Calculations with r2SCAN, carried out in the unnamed plane-wave code for one candidate after another, are used to find which of 9 films with (11-20) faces has an ionisation energy of 5.31 eV within 0.06 eV. Each candidate has a band gap known from earlier calculations. These values appear in the following table.

\begin{tabular}{lrrr}
\hline
candidate & crystal structure & film & band gap (eV) \\
\hline
GaInP2(11-20) & P3m1 & 8.0 Å & 1.96 \\
Al4PN3(11-20) & P3m1 & 4.9 Å & 1.86 \\
CsCd4As3(11-20) & R-3m & 6.7 Å & 0.29 \\
In3AsP2(11-20) & P3m1 & 8.5 Å & 1.46 \\
ZnSiO3(11-20) & R-3 & 7.1 Å & 3.55 \\
CsIBr2(11-20) & R-3m & 16.1 Å & 2.08 \\
Al3GaP2N2(11-20) & P3m1 & 3.5 Å & 3.05 \\
BaSb2O6(11-20) & P-31m & 5.4 Å & 3.27 \\
KYS2(11-20) & R-3m & 8.1 Å & 2.90 \\
\hline
\end{tabular}

Among films with (11-20) faces, a larger band gap has mostly gone together with a higher ionisation energy in earlier results, and the search makes use of this.

We begin with Al3GaP2N2(11-20), which gives 6.04 eV. Above the target as it is, this result calls for a crystal with a smaller band gap. The choice falls on CsIBr2(11-20), with 2.08 eV, which gives 6.09 eV. The step to CsIBr2(11-20) did not bring the value closer to the target, despite the rule of thumb. Evidently the band gap is not the only factor, and the search proceeds. Since the value exceeds the target, the search moves to In3AsP2(11-20), whose band gap of 1.46 eV is smaller. Its result is 5.35 eV. The crystal sought is therefore this one, found within the tolerance of the target after three runs.